The aim is to find which of 12 crystals that contain molybdenum has a transverse speed of sound of 2.96 km/s, within 0.07 km/s, calculating one candidate at a time with PET-MAD-S 1.6 in UPET.

Earlier calculations already provide mean nearest-neighbour distance for all candidates, summarised in this table.

```
candidate,mean nearest-neighbour distance (Å)
WMo (Cmmm),2.7393
WMoSiGe (P3m1),2.5098
AgRu5WMo (Amm2),2.6649
WMoSi2Ge2 (P4mm),2.6132
WMoO6 (P4/mmm),1.8934
NaMoO3 (cubic perovskite),2.0923
TaWMo4 (Cmme),2.7260
AlMo6Ge (Pm-3),2.5360
NbMo2 (P-3m1),2.7594
TiMoSiC (R3m),2.2352
WMoC (Pca2_1),2.1024
WMoSi2Ge2 (Amm2),2.6162
```

Guiding the choice is a rule from earlier results for crystals that contain molybdenum: as mean nearest-neighbour distance rises, transverse speed of sound mostly falls.

The search begins with AlMo6Ge, which gives 3.67 km/s.

Too high. Next is NbMo2, whose mean nearest-neighbour distance of 2.7594 Å is larger, with a result of 2.81 km/s.

Joining the last two results by a straight line gives a mean nearest-neighbour distance of about 2.7204 Å. TaWMo4, with 2.7260 Å, is nearest among those left and yields 2.75 km/s.

Against the rule of thumb, TaWMo4 lands further from the target, which shows that mean nearest-neighbour distance alone does not decide. The search continues. Since the result is too low, WMoSi2Ge2 (Amm2) is chosen next for its smaller mean nearest-neighbour distance of 2.6162 Å, and it gives 4.03 km/s.

Since the result is above the target, AgRu5WMo is chosen next for its larger mean nearest-neighbour distance of 2.6649 Å. Its result is 2.98 km/s.

Here the result is within the tolerance around the target 2.96 km/s, so this is the crystal sought.